The target for Nb3Si (Pm-3n) is a density of 8.143 g/cm³, within 0.010 g/cm³. The setting to find is the pressure, and PBEsol calculations in VASP are used for it. Keep in mind that runs are restricted to 0, 2, 4, 6 and 8 GPa.

At 0 GPa, the result is 7.878 g/cm³. We are too low at the moment. Since pressure raises the density, 4 GPa is the sensible next step. It comes out at 8.036 g/cm³. Going by a straight line through the last two results, the target should be near 6.7 GPa. At 6 GPa, the nearest setting, we get 8.111 g/cm³. The direction is right but the step was too short. Going further, to 8 GPa, gives 8.183 g/cm³. No available setting hits 8.143 g/cm³. It lies between the results of the neighbouring settings 6 GPa and 8 GPa, and both miss the tolerance. Closest is 6 GPa at 8.111 g/cm³. By linear interpolation, the target would be reached at about 6.9 GPa.